Determination of the biaxial strain in the (001) plane required for a target band gap in Ga2O3 (C2/m)

The band gap of Ga2O3 (C2/m) was calculated with GPAW 26.7.0 at the PBE0@PBE level for several values of the biaxial strain in the (001) plane, until a value of 4.927 eV was reached within 0.010 eV. All calculations were performed on geometries previously relaxed with PBEsol. Only the settings -3, -2, -1 and 0 % could be sampled in the calculations.

At −3 %, a value of 4.992 eV was obtained. The first run sat at the edge of the available settings and exceeded the target. The search therefore moved inward to −1 %, where the result was 4.847 eV. A straight line through the last two runs reaches the target at about −2.1 %. The nearest available setting, −2 %, gave 4.928 eV. This result agrees with the target within the tolerance, so that no further runs were required.